Which strain along [0001] under uniaxial stress gives Li2NbSbO6 (R-3) a maximum zone-centre phonon frequency without LO shift of 802.07 cm⁻¹? We accept results within 0.60 cm⁻¹. The calculations use MACE with MACE-MPA-0. Only a fixed set of settings can be used. These are -0.75, 0, +0.75 and +1.5 %.

At -0.75 %, the first run gives 805.90 cm⁻¹. The first setting lies at the end of the range. Its value is too high. So the search continues on the one side that is left, with 0 %. This gives 802.15 cm⁻¹. The result lies within the tolerance of the target value. We stop.